Task: find the strain along [110] under uniaxial stress at which the transverse strain of KCdSb (P4/nmm) reaches -0.457 %, within 0.050 %. We answer this with AM05 calculations in VASP 6.6.1. You can run the calculation at -1.5, -0.75, +0.75 and +1.5 %, but at no other setting.

Run 1 is at +0.75 %. We get -0.227 %. With +1.5 % we get -0.446 %. We chose this setting because the last value was too high and a crystal that is stretched in one direction usually shrinks across it. With -0.446 % at +1.5 %, the target is met. In total we made two runs.